The question here is at which pressure the band gap of LaScO3 (P3m1) reaches 4.820 eV, within 0.010 eV. I answer it with calculations using mBJ in VASP 6.6.1. Before these calculations, all structures were relaxed with r2SCAN. Runs are possible only at the following settings: 0, 4, 8 and 16 GPa.

First run: at 0 GPa, the value is 4.536 eV. The starting point was the extreme setting, and the value it produced was too low. Because no setting lies further out, the remaining candidates are all on one side. Running 4 GPa gives 4.635 eV. A linear estimate from the last two points puts the target near 11.5 GPa. I run at 8 GPa, the closest setting, and get 4.716 eV. Linearly, the last two runs point to about 13.1 GPa. The run at 16 GPa, as close as the settings allow, gives 4.817 eV. The result is within the tolerance, so no further runs are needed. The search took four runs in total.

The table below lists all runs described above, in the order in which they were made.

| pressure (GPa) | band gap (eV) |
|---|---|
| 0 | 4.536 |
| 4 | 4.635 |
| 8 | 4.716 |
| 16 | 4.817 |